At which thickness of a film with (10-10) faces does the mean nearest-neighbour distance of PdPtSi (P-62m) come to 2.4300 Å, within 0.0020 Å? To answer this, PBE calculations are run in the unnamed code at several settings. The set of settings for which runs can be carried out is fixed to 5.6, 11.2, 16.8 and 22.4 Å.

Starting at 5.6 Å, the calculation returns 2.4061 Å. The first run used the setting at one end of the available range, and its result was too low. Only settings on one side of it remain, so the next run uses 16.8 Å, which gives 2.4379 Å. Since the results at 5.6 Å and 16.8 Å lie on either side of the target, the next run is placed between them, at 11.2 Å. It gives 2.4297 Å. This result is within the tolerance, so the search ends here.